# Target density of BaH2 (Pnma): determination of the strain along [100] under uniaxial stress

Target: a density of 4.238 g/cm³ for BaH2 (Pnma), within 0.006 g/cm³, set by strain along [100] under uniaxial stress. Runs use optB88-vdW in SIESTA 5.4.2. The choice of setting is restricted to -2.4, -1.2, 0, +1.2 and +2.4 %.

First run: 0 %, with 4.179 g/cm³. The current value is too low. It is known that stretching a crystal usually lowers its density, so the search moves to -2.4 % and obtains 4.237 g/cm³. The target 4.238 g/cm³ is met within the tolerance, which ends the search after two runs.